This section searches 15 crystals that contain cobalt for an effective hole mass of 3.99 mₑ, within 0.10 mₑ. Each candidate is calculated in turn with PBEsol in Quantum ESPRESSO.

The minimum direct gap of each candidate is known from earlier calculations. The table lists these values.

```
candidate      structure  minimum direct gap (eV)
TiCoBi      half-Heusler                      1.6
ZrCoAs      half-Heusler                      2.0
InCo3O6               R3                      0.6
VCoSi       half-Heusler                      1.0
CaCo2S4           spinel                      0.9
Li2TaCo3O8          R-3m                      0.7
CaCo2Se4          spinel                      0.6
Zr2CoAuSn2           R3m                      1.0
HfCoBi      half-Heusler                      1.4
NaCoO2              R-3m                      0.8
LiCoO2              R-3m                      0.9
ZrCoSb      half-Heusler                      1.8
CoAgAsCl             R3m                      0.6
ZrCoP       half-Heusler                      2.0
ZrCoBi      half-Heusler                      1.7
```

For crystals that contain cobalt, earlier results link minimum direct gap and effective hole mass. A higher value of one mostly comes with a lower value of the other. The choice of candidates follows this.

The search starts with ZrCoAs. The result is 1.19 mₑ.

This result is too low. A crystal with a smaller minimum direct gap is therefore next. This is VCoSi, with a minimum direct gap of 1.0 eV. It gives 0.67 mₑ.

VCoSi does not follow the rule of thumb. Its result lies further from the target. Clearly the minimum direct gap is not the whole story, and the search continues. We are below the target, which points to a smaller minimum direct gap. The next candidate is InCo3O6, with a minimum direct gap of 0.6 eV, and it gives 3.99 mₑ.

The tolerance is met. The search ends after three runs.